### Finding the biaxial strain in the (0001) plane that gives ZnSiO3 (R32) the wanted minimum direct gap

The goal is a minimum direct gap of 3.585 eV for ZnSiO3 (R32), with a tolerance of 0.020 eV, and the setting we vary is the biaxial strain in the (0001) plane. Each run is a PBEsol calculation in SIESTA. Just so it's clear, the relaxation of the structures was done earlier, with PBE. The set of possible runs is limited to -1, 0, +1 and +2 %.

We start at 0 % and get 3.499 eV.

We're below the target, and from one run we can't see which way to go. The next run, at −1 %, gives 3.599 eV.

This is close enough to the target of 3.585 eV, and we can stop.